# Finding a target volume per atom among crystals of three elements

The aim was to find, among 10 crystals of three elements, one whose volume per atom is 17.955 Å³ to within 0.500 Å³. I used PBEsol in VASP and calculated one candidate at a time.

The known mean atomic mass of the candidates is as follows.

```
candidate          mean atomic mass (u)
ZnNi2Cu (Heusler)                  61.6
Li7InO4 (Pmmm)                     18.9
HfNiO3 (R3c)                       57.0
SiGe4Sn (P3m1)                     72.9
Lu2Mg3Sc (P-3m1)                   78.0
AlIn2N3 (Immm)                     49.8
ZrSn3O8 (Cm)                       47.9
TiSiO4 (Pmmm)                      23.3
Cu2IN (P-6m2)                      67.0
HfTiS4 (P2_1/m)                    59.1
```

For crystals of three elements, earlier results indicate that a higher mean atomic mass mostly goes with a larger volume per atom, and I chose the candidates with this in mind.

The first candidate is ZnNi2Cu, and its volume per atom comes out as 11.142 Å³. Too low, so I looked for a higher mean atomic mass and took Lu2Mg3Sc (78.0 u). The result is 24.132 Å³. The linear estimate from the last two results is a mean atomic mass of about 70.2 u. Among the remaining crystals, SiGe4Sn with 72.9 u is nearest, and its result is 24.139 Å³. The rule of thumb failed for SiGe4Sn, whose result moved away from the target. The mean atomic mass is not the only factor, so I went on with the search. Since the result is too high, the next candidate has a lower mean atomic mass. I chose Cu2IN (67.0 u), which gives 17.758 Å³. This is the crystal sought, with a value that matches 17.955 Å³ within the tolerance.